## SnSe2 (CdI2 type): setting the shortest interatomic distance by adjusting the pressure

To find the pressure at which SnSe2 (CdI2 type) has a shortest interatomic distance of 2.716 Å (within 0.001 Å), I did a series of PBE+D3(BJ) runs with the unnamed code. The calculations can only be run at -1, 0, 2.1 and 3 GPa.

I started at 0 GPa, which gave 2.731 Å. Because pressure usually brings the atoms closer together, a value that is too high tells you which side of the range to search. I therefore went to 2.1 GPa and got 2.716 Å. So 2.1 GPa does the job, giving 2.716 Å against the target of 2.716 Å, and it took two runs.